I search 15 crystals with the Heusler structure for a lattice parameter a of 6.60 Å, within 0.02 Å, calculating each candidate in turn with vdW-DF-cx in SIESTA 5.4.2. I start from the known mean atomic mass of the candidates, listed here.

| candidate | mean atomic mass (u) |
|---|---|
| LiIn2Rh | 84.87 |
| LiGa2Rh | 62.32 |
| TiCo2Sn | 71.11 |
| TiFe2Sn | 69.57 |
| Li2CuSb | 49.80 |
| TiMnCo2 | 55.17 |
| LiIn2Pt | 107.92 |
| NaLi2As | 27.95 |
| InAuPd2 | 131.16 |
| Cd2AgAu | 132.41 |
| LiAl2Rh | 40.95 |
| LiLuCu2 | 77.25 |
| LuTlCu2 | 126.61 |
| Li2AgAu | 79.68 |
| MgIr2Ge | 120.34 |

I choose the next candidate using a trend seen earlier for crystals with the Heusler structure: where the mean atomic mass is higher, the lattice parameter a is mostly larger as well. For LiLuCu2, the first candidate, the lattice parameter a comes out as 6.38 Å. The result is below the target. Next is LiIn2Pt, with a higher mean atomic mass of 107.92 u, which gives 6.59 Å. This is the crystal I was looking for, so the search ends here.